Here the aim is to adjust the biaxial strain in the (110) plane until the strain normal to the plane of AlP (zinc blende) comes within 0.07 % of 0.63 %. Each run is a calculation with LDA in SIESTA. It should be kept in mind that runs are possible at -1, -0.5, +0.5 and +1 % and at no other settings.

We begin at +1 % and obtain -0.62 %. The value so far is too low. We know that a crystal that is stretched in a plane usually gets thinner across it, so the next setting to try is +0.5 %. It gives -0.31 %. A straight line through the last two results reaches the target at about -1.02 %. The nearest available setting is -1 %, which gives 0.68 %. With this result the target is met within the tolerance. In total the search required three runs.

The following table summarizes the runs discussed so far, arranged in the sequence in which they were performed.

```
strain (%)  normal strain (%)
1                       -0.62
0.5                     -0.31
-1                       0.68
```